One candidate at a time, the formation energy is calculated with RPBE in VASP until one of 10 crystals that contain zirconium gives −1.48 eV/atom within 0.09 eV/atom. Known mean nearest-neighbour distance per candidate, taken from previous calculations:

```
candidate     structure  mean nearest-neighbour distance (Å)
ZrHf               Cmmm                               3.1262
ZrHfSn2O6        P4/mmm                               2.2581
Zr6NiTe2          P-62m                               2.8455
ZrTi2VSi2Ge2       Pmm2                               2.5977
ZrTi2VSi2Ge2       Pmmm                               2.6171
ZrHfTiGeO8          I-4                               1.8988
ZrSi2N4           I-42d                               1.8075
ZrHfWN3            P3m1                               2.2338
ZrSiO4            P-3m1                               1.7631
ZrTi3Si4             Pm                               2.5318
```

Earlier results for crystals that contain zirconium show that a larger mean nearest-neighbour distance mostly goes with a higher formation energy. This guides the choice of the next candidate.

For ZrHfTiGeO8, calculated first, the result is −2.71 eV/atom. A larger mean nearest-neighbour distance should raise the result. Candidate ZrTi3Si4 (2.5318 Å) gives −0.76 eV/atom. The last two results, joined by a straight line, place the target near a mean nearest-neighbour distance of 2.2981 Å. Of the remaining candidates, ZrHfSn2O6 (2.2581 Å) is closest. Result −2.23 eV/atom. No crystal found. The results and the search rule place the mean nearest-neighbour distance of the wanted crystal between 2.2581 Å and 2.5318 Å. None of the remaining untried candidates lies in that interval. Nearest value: −0.76 eV/atom, for ZrTi3Si4.